Search for a specified mean nearest-neighbour distance in crystals of space group R-3m that contain arsenic

Using PBE+D3(BJ) in VASP, we calculate the mean nearest-neighbour distance of 10 crystals of space group R-3m that contain arsenic one by one until a value of 2.5467 Å, within 0.0200 Å, is found. For each candidate, the mean atomic mass is available in advance, as listed below.

```
candidate  mean atomic mass (u)
As8Te9                   102.81
As8S9                     52.23
As3P                      63.93
AsP3                      41.96
As                        74.92
LiAsBr4                   66.91
As8Se9                    77.07
Sc2As2Te3                 88.94
Ca3As2O8                  30.62
As2Te2Se                  96.80
```

For crystals of space group R-3m that contain arsenic, earlier results indicate that the mean nearest-neighbour distance is mostly larger where the mean atomic mass is higher. This trend guides the search.

1. The calculation begins with As3P and yields 2.4150 Å.
2. Being below the target, the result calls for a higher mean atomic mass. The next candidate, As8Se9 at 77.07 u, gives 2.6455 Å.
3. A straight line through the two most recent results meets the target at a mean atomic mass near 71.44 u. The nearest remaining candidate, As with 74.92 u, gives 2.5384 Å.

It is the crystal that was looked for, and the search ends here.